PW91 calculations in SIESTA, one candidate at a time, are used to find which of 12 crystals of the Cu3Au type has an elastic constant C11 of 334.49 GPa to within 10.00 GPa. The table lists the volume per atom of each candidate, taken from earlier calculations.

| candidate | volume per atom (Å³) |
|---|---|
| Ti3Au | 16.90 |
| Pt3Pb | 17.87 |
| AgPt3 | 16.04 |
| NiCu3 | 11.51 |
| LiPt3 | 14.61 |
| LuIn3 | 24.53 |
| YIn3 | 25.20 |
| TaAg3 | 17.96 |
| TaRu3 | 14.90 |
| Cu3Pd | 12.75 |
| TaIr3 | 15.10 |
| Ni3Si | 10.78 |

Earlier results for crystals of the Cu3Au type show that those with a larger volume per atom mostly have a lower elastic constant C11. This guides the choice of the next candidate.

First candidate: YIn3, elastic constant C11 84.54 GPa. Too low. Ti3Au, whose volume per atom is 16.90 Å³, is smaller in volume per atom and gives 161.32 GPa. Too low, so a crystal with a smaller volume per atom is next: Ni3Si (volume per atom 10.78 Å³). It gives 339.96 GPa. This crystal matches the target within the tolerance, which ends the search after three runs.